The question here is at which biaxial strain in the (010) plane the volume per atom of Zr5Hf2N7 (C2/m) reaches 11.69 Å³, within 0.04 Å³, and calculations with PBE in SIESTA are used to answer it. Runs are possible at no settings other than -2.4, -1.2, 0, +1.2 and +2.4 %, so the question can be answered only to within the spacing of this set.

We begin at 0 %, where the calculation gives 12.09 Å³. It is known that stretching a crystal usually gives it more volume. With the current value too high, this fixes the side on which the search must continue, and the run with -1.2 % returned 11.90 Å³.

A straight line through the last two runs reaches the target at about -2.5 %. The nearest available setting is -2.4 %, which gives 11.72 Å³. That is close enough to 11.69 Å³, so no further run is needed.